## A target Fermi velocity among crystals that contain sulfur

Using AM05 in SIESTA 5.4.2, we go through 14 crystals that contain sulfur one at a time, looking for a Fermi velocity of 6.89 ×10⁵ m/s within 0.30 ×10⁵ m/s.

We start from known values. Earlier calculations give the following mean nearest-neighbour distances:

| candidate | mean nearest-neighbour distance (Å) |
|---|---|
| TiS (WC type) | 2.45 |
| YS (rock salt) | 2.73 |
| CdCuS2 (P3m1) | 2.33 |
| HgS (rock salt) | 2.73 |
| Cu2SeS (P-6m2) | 2.49 |
| MnZnSeS (R3m) | 2.56 |
| LiInS (P4/mmm) | 2.55 |
| LaS (rock salt) | 2.92 |
| GeS (WC type) | 2.72 |
| Al2TeS (P4/mmm) | 2.76 |
| CuBiS2 (R3m) | 2.41 |
| SnS (WC type) | 2.91 |
| CoPdSO (R3m) | 2.02 |
| In2TeS (P4/mmm) | 2.97 |

For crystals that contain sulfur, earlier results suggest a simple rule: a larger mean nearest-neighbour distance mostly means a higher Fermi velocity. We follow it here.

The first candidate, CuBiS2, comes out at 4.03 ×10⁵ m/s. Since the result is below the target, we pick GeS, with a larger mean nearest-neighbour distance of 2.72 Å. Result: 7.07 ×10⁵ m/s. Close enough to 6.89 ×10⁵ m/s. This crystal is the one we were after.